This page tracks a search: what biaxial strain in the (001) plane brings the volume per atom of Ga3In5O12 (P1) to 11.357 Å³, to within 0.020 Å³? The calculations use PET-OMAD-S in UPET. Only -1, 0, +1 and +2 % are available as settings for the runs.

At 0 %, the first calculation yields 11.136 Å³. With the value too low, we turn to +1 %, because stretching a crystal usually gives it more volume. This run gives 11.239 Å³. A straight line through the last two points meets the target at roughly +2.1 %. At +2 %, the nearest setting, we get 11.353 Å³. This meets the target of 11.357 Å³ within the tolerance, which ends the search after three runs.